At which thickness of a film with (110) faces does the band gap of CdSe (zinc blende) reach 1.458 eV, within 0.040 eV? Calculations with PBEsol in PySCF answer this. The crystal structures used here were relaxed beforehand with PBE. The available settings are limited to 4.4, 6.6, 8.8 and 11 Å.

A first calculation at 4.4 Å yields 1.976 eV. At the extreme setting of the first run, the value is too high. This leaves settings on one side only. The search moves to 6.6 Å. It gives 1.470 eV. This meets the target of 1.458 eV. The search took two runs.